## Searching crystals that contain scandium for a chosen band gap

We search among 11 crystals that contain scandium for one with a band gap of 2.26 eV within 0.10 eV, computing one candidate after the other with LDA in CP2K. The calculations start from structures already relaxed with HSE06.

Each candidate comes with a known mean atomic mass, listed below.

| candidate | structure | mean atomic mass (u) |
|---|---|---|
| YScO3 | Pmn2_1 | 36.37 |
| La2ScInO6 | R-3 | 53.36 |
| La2ScInO6 | C2/m | 53.36 |
| ScTiO3 | Pmn2_1 | 28.16 |
| ScVO4 | I4_1/a | 26.65 |
| ScGaO3 | Pmn2_1 | 32.54 |
| ScInO3 | Pmn2_1 | 41.55 |
| La2ScAlO6 | C2/m | 44.58 |
| Sc6AsN5 | P31m | 34.56 |
| La2ScInO6 | P2_1/c | 53.36 |
| Y3Sc2InN6 | C2/m | 46.29 |

Among crystals that contain scandium, a higher mean atomic mass mostly goes with a larger band gap, according to earlier results. This guides our choice of candidates. The search begins with YScO3 and obtains 2.03 eV. Too low, so we turn to a higher mean atomic mass and pick ScInO3 (41.55 u). The result is 2.27 eV. This meets the target 2.26 eV, so this crystal is the one we look for. The search ends after two runs.